The objective was a volume per atom of 16.29 Å³ (tolerance 0.01 Å³) for Al2Ga2AsPN2 (P2), adjusted through the biaxial strain in the (001) plane. Runs were done in the unnamed code with PBE. No runs could be made outside the settings 0, +0.5, +1 and +1.5 %.

Run one was done at 0 % and gave 16.03 Å³. Because stretching a crystal usually gives it more volume, and because the value so far was too low, the search continued with +1 %. This run gave 16.20 Å³.

The last two runs, joined by a straight line, indicated about +1.53 %. At +1.5 %, the closest available, the result was 16.29 Å³. The result met the target of 16.29 Å³ within the tolerance, so no further runs were made.